### Finding the biaxial strain in the (0001) plane that gives TiSn2Se3S3 (P3m1) a wanted volume per atom

At which biaxial strain in the (0001) plane does the volume per atom of TiSn2Se3S3 (P3m1) reach 22.740 Å³, within 0.040 Å³? To answer this, calculations with r2SCAN+D3(BJ) in VASP are run at several settings. Runs can be made at -2.4, -1.6, -0.8 and 0 %, but not at values in between or beyond these.

A first calculation at −0.8 % returns 22.979 Å³. The result up to this point is too high. It is known that stretching a crystal usually gives it more volume, so the setting has to be shifted accordingly, and with −2.4 % the calculation gives 22.479 Å³. A straight line through the last two runs reaches the target at about −1.56 %. The nearest available setting is −1.6 %, and there the result is 22.734 Å³. The result is close enough to the target value of 22.740 Å³ to fall within the tolerance, and the search is complete after three runs.